## Setting the mean nearest-neighbour distance of ZnSe (P4/nmm) by adjusting the biaxial strain in the (001) plane

Target: a mean nearest-neighbour distance of 2.490 Å for ZnSe (P4/nmm), within 0.001 Å. The biaxial strain in the (001) plane is varied in PET-MAD-S 1.6+D3(BJ) runs with UPET. Calculations can be done at -3, -1.5, 0, +1.5 and +3 % and at no other settings.

The first run, at 0 %, gives 2.497 Å.

Stretching a crystal usually moves its atoms apart. With the current value too high, the next setting is -1.5 %, which yields 2.490 Å.

With this result inside the tolerance, the search is complete.